We now seek, among 11 point defects in crystals that contain titanium, a crystal with a change in volume per atom of 0.600 %, allowing 0.100 %. The change in volume per atom is obtained with PBE+D3(BJ) in VASP for one candidate after another. For each candidate, the distance to the site's neighbours is already known from previous calculations, and the table below gathers them.

| candidate | crystal structure | defect | mean distance to neighbours (Å) |
|---|---|---|---|
| TiSnTe2S2 | P3m1 | Ga-doped, cell of 24 atoms | 2.3710 |
| TiMoSe3S | P3m1 | P-doped, cell of 24 atoms | 2.4159 |
| HfTi4Se5S5 | P3m1 | 6.67% As | 2.5273 |
| Hf3TiSe8 | P2/m | Br-doped, cell of 24 atoms | 2.7672 |
| TiMoS4 | P-6m2 | Nb-doped, cell of 24 atoms | 2.4487 |
| Ti2CO2 | I-4m2 | N-doped, cell of 25 atoms | 2.0113 |
| TiWTe2S2 | P-6m2 | 12.5% Cl | 2.4199 |
| TiSnTe4 | P3m1 | Al-doped, cell of 24 atoms | 2.7662 |
| TiTe2 | CdI2 type | I-doped, cell of 27 atoms | 2.7969 |
| TiMoTe2S2 | P-6m2 | Sb-doped, cell of 24 atoms | 2.7943 |
| TiSn2Se2S4 | Cm | 16.7% Cl | 2.6975 |

In earlier results for point defects in crystals that contain titanium, the crystals whose distance to the site's neighbours is larger mostly have a change in volume per atom that is larger. This trend guides the choice.

The search starts with HfTi4Se5S5 with 6.67% As. Its change in volume per atom is −0.220 %. To bring the value up, we move to a larger distance to the site's neighbours and take TiSn2Se2S4 with 16.7% Cl, at 2.6975 Å. The calculation gives 0.543 %. This crystal satisfies the search, which ends here after two runs.